The question is which of 10 crystals that contain titanium reaches an elastic constant C11 of 288 GPa, give or take 8 GPa. Each candidate gets its own PBEsol calculation in the unnamed plane-wave code. From earlier calculations we already know the formation energy for every candidate. The table lists them.

| candidate | formation energy (eV/atom) |
|---|---|
| TiTaSi2 (P-6m2) | −0.4582 |
| TiV3Al2C2 (P3m1) | −0.6268 |
| CsTi2PC (P4mm) | −0.4394 |
| TiAlNi2 (Heusler) | −0.6415 |
| TiAlCu2 (P4/mmm) | −0.2071 |
| Ti3In3Ir2 (P-62m) | −0.5450 |
| MgTiZnSnO6 (R3) | −2.2919 |
| TiAlCuPt (F-43m) | −0.7224 |
| MgTiO3 (R-3) | −3.0388 |
| ZrTiSi (R3m) | −0.2901 |

Here's a helpful pattern: among crystals that contain titanium, the formation energy and the elastic constant C11 tend to move in opposite directions. A higher formation energy mostly means a lower elastic constant C11.

Our first calculation is for Ti3In3Ir2, and it gives 256 GPa. Since the result is below the target, we pick TiAlNi2 with its lower formation energy of −0.6415 eV/atom. That gives 234 GPa. So TiAlNi2 took us further from the target, even though formation energy said otherwise. Formation energy is only a rough guide, and the search continues. Since the result is below the target, we pick TiAlCuPt with its lower formation energy of −0.7224 eV/atom. That gives 195 GPa. So TiAlCuPt took us further from the target, even though formation energy said otherwise. Formation energy is only a rough guide, and the search continues. Since the result is below the target, we pick MgTiZnSnO6 with its lower formation energy of −2.2919 eV/atom. That gives 291 GPa. That's within the tolerance of the target, so we have found our crystal.